# Screening crystals of space group Fd-3m by formation energy

Calculations with PBE in the unnamed plane-wave code are used to find which of 10 crystals of space group Fd-3m reaches a formation energy of -0.47 eV/atom, within 0.03 eV/atom. We go through the candidates one by one. We start from values found in earlier calculations. The following table gives the mean nearest-neighbour distance for each candidate.

\begin{tabular}{lr}
\hline
candidate & mean nearest-neighbour distance (Å) \\
\hline
CsTe2O6 & 2.14 \\
TaNbC2 & 2.23 \\
CsS2O6 & 1.90 \\
In2Ge2O7 & 1.97 \\
CoNiSi4 & 2.32 \\
CsSe2O6 & 2.02 \\
NaAu & 2.99 \\
MgMnSe2 & 2.72 \\
SnS2 & 2.60 \\
MnSe2 & 2.48 \\
\hline
\end{tabular}

In earlier results for crystals of space group Fd-3m, crystals with a larger mean nearest-neighbour distance mostly show a higher formation energy. The choice of candidate follows this trend. First in line is SnS2. The calculated formation energy is -0.38 eV/atom. That is too high, so next we pick a crystal with a smaller mean nearest-neighbour distance: MnSe2, at 2.48 Å. It gives -0.48 eV/atom. That value is near enough to the target, and we stop here with this crystal.